At which share of Ge replaced by Si does the maximum zone-centre vibration frequency of Ge5SnN8 (Pm) equal 1061.84 cm⁻¹, within 1.00 cm⁻¹? The question is answered by PET-OMat-S+D3(BJ) calculations in UPET. Runs are restricted to the settings 40, 60, 80 and 100 %.

The first run, at 40 %, gives 978.03 cm⁻¹. The value from the first run was too low, and that run already used an extreme setting. So the search can only go one way. 80 % comes next and gives 1061.15 cm⁻¹. As this is within the tolerance of the target value, no further runs were made. The search required two runs.